The aim is to find, among 14 crystals of space group Pmma, one with a formation energy of -2.71 eV/atom, give or take 0.10 eV/atom. Candidates are calculated one by one with PBE+U in VASP 6.6.1. Here is the mean atomic mass of every candidate, which is known beforehand.

| candidate | mean atomic mass (u) |
|---|---|
| CsMn2InF10 | 39.11 |
| EuAl3GaRh | 67.59 |
| Gd2Ga2Ni3 | 90.00 |
| RbIn2CoF10 | 40.29 |
| RbScCo2F10 | 31.31 |
| EuAl4Rh | 60.47 |
| GdAl3GaCo | 61.14 |
| RbV3F10 | 30.59 |
| Eu2Ni3Ge2 | 89.32 |
| EuZn4Co | 78.74 |
| GdLuRu2C4 | 72.80 |
| GdCoSn4 | 115.17 |
| CsScFe2F10 | 34.25 |
| EuMnIn4 | 111.03 |

In earlier results for crystals of space group Pmma, a higher formation energy mostly came with a higher mean atomic mass, so the mean atomic mass serves as a guide.

1. First up is Eu2Ni3Ge2, which gives -0.46 eV/atom.
2. Above target. Next is RbIn2CoF10, chosen for its lower mean atomic mass (40.29 u), and it gives -2.70 eV/atom.

This crystal fits the target, and the search ends here.